Finding the biaxial strain in the plane normal to [001] that gives MgB2 (P6/mmm) a chosen pressure

For MgB2 (P6/mmm), the question is which biaxial strain in the plane normal to [001] gives a pressure of 4.2 GPa within 0.7 GPa. It is answered with PBE calculations, run in the unnamed code. The choice is limited to -1.13, -0.61, +0.42 and +4.84 %, since these are the only settings at which runs can be made.

The first run, at −0.61 %, gives 2.0 GPa. It is known that stretching a crystal lowers the pressure in it. As the value obtained so far is too low, the search moves to −1.13 %, and the result there is 3.8 GPa. The target, 4.2 GPa, is reached within the tolerance, so the search ends.